The question was which of 11 crystals that contain nickel had a maximum zone-centre phonon frequency without LO shift of 191.8 cm⁻¹, within 20.0 cm⁻¹. We calculated the maximum zone-centre phonon frequency without LO shift one candidate at a time, with MACE-MPA-0 in MACE 0.3.16.

The table below gave the volume per atom for every candidate, taken from earlier calculations.

```
candidate,structure,volume per atom (Å³)
Fe2Ni3Pt,P4/mmm,12.244
FeCoNi2,Heusler,11.410
GaNi2Bi,Pmn2_1,16.249
ZnCdFeNi,Pmm2,14.516
NiSn2,P-3m1,21.075
Ni3HgC,Pm-3m,11.529
NiCu,R-3m,11.367
InNi6Sn,P-6m2,12.965
RbNiP3O9,R3,15.655
Ni3Sn3Bi,Cm,19.102
FeNi3B4,Pm,7.903
```

Earlier results for crystals that contain nickel showed that those with a larger volume per atom mostly had a lower maximum zone-centre phonon frequency without LO shift. We used that to guide the choice.

We picked NiCu to start with, and it came out at 259.1 cm⁻¹.

The value was too high. Next came Fe2Ni3Pt, a crystal with a larger volume per atom (12.244 Å³), and it gave 242.5 cm⁻¹.

A straight line through the last two results put the target at a volume per atom of about 14.923 Å³. Of the crystals left, ZnCdFeNi came nearest, with 14.516 Å³, and it gave 223.9 cm⁻¹.

Joining the last two results with a straight line, we put the target at a volume per atom of roughly 18.437 Å³. We took Ni3Sn3Bi, the closest one left at 19.102 Å³, and got 207.4 cm⁻¹.

This was the crystal we wanted, so we stopped there.